At what biaxial strain in the (001) plane does the band gap of Si2GeSn (Pmm2) come to 0.256 eV, within 0.006 eV? I answered this with r2SCAN calculations in VASP 6.6.1. Because the available runs cover just 0, +1.5, +3 and +4.5 %, the question can only be answered to the resolution of these settings.

A first run was made at 0 %, and the result is 0.267 eV. The first run used the setting at one end of the available range, and the value it gave was too high. This meant that only the settings on one side of it were left to try, so the next run used +1.5 %, which gave 0.252 eV. Since this is within the tolerance, the search stopped at this point, having taken two runs.